**Minimum direct gap screening of crystals of space group Pmm2 that contain oxygen against a target value**

Using VASP 6.6.1 with r2SCAN, the minimum direct gap is calculated for candidates from 8 crystals of space group Pmm2 that contain oxygen, one at a time, until one reaches 4.5 eV within 0.1 eV.

Earlier calculations give the following values of formation energy for the candidates.

```
candidate  formation energy (eV/atom)
BaSn2PbO6                       -2.05
Sr2ZrHfO6                       -3.66
Ca2TiSnO6                       -2.90
ZnCdSnO3                        -1.23
YTaPb2O6                        -2.56
BaZr2PbO6                       -3.20
ZrTiPb2O6                       -2.66
LiZr2AlO6                       -3.10
```

In earlier work on crystals of space group Pmm2 that contain oxygen, those with a higher formation energy were mostly found to have a smaller minimum direct gap. Candidates are picked with this in mind.

The first candidate is ZrTiPb2O6, whose minimum direct gap comes out at 2.7 eV. With the value below the target, a candidate with a lower formation energy is needed, and Sr2ZrHfO6 (-3.66 eV/atom) gives 4.4 eV. This crystal is therefore the one being looked for.